This study searches for the biaxial strain in the (001) plane that brings the mean nearest-neighbour distance of Al2Os (I4/mmm) to 2.6144 Å, to within 0.0030 Å, using PBEsol calculations in the unnamed code. Only the settings -1.6, -0.8, 0, +0.8 and +1.6 % were available for the runs.

Starting from 0 %, the first result is 2.6027 Å. At this point the result is too low. It is known that stretching a crystal usually moves its atoms apart. This points the search toward +0.8 %, where the value is 2.6164 Å. This meets the target of 2.6144 Å within the tolerance, so the search stops after two runs. Interpolation between the calculated runs gives about +0.683 % as the setting for exactly 2.6144 Å.